I want the biaxial strain in the (010) plane that brings the minimum direct gap of B6PN5 (Cm) to 2.40 eV, within 0.02 eV, and I find it through r2SCAN calculations in the unnamed plane-wave code. The available settings are -2, -1, 0, +1 and +2 %. I cannot run the calculation at any other value.

The first run, at 0 %, gives 2.37 eV. Since the result is too low and one point does not show the direction, I add a run at +1 %. It yields 2.26 eV. The last step went the wrong way, so I run at −1 %, on the other side. It gives 2.45 eV. This search found no setting within the tolerance. The target, 2.40 eV, lies between the results of the neighbours −1 % and 0 %. I keep 0 % as the closest, with 2.37 eV, and a linear estimate between the two gives about −0.4 %.

The following table gives the complete sequence of runs, in the order I ran them.

| strain (%) | minimum direct gap (eV) |
|---|---|
| 0 | 2.37 |
| 1 | 2.26 |
| −1 | 2.45 |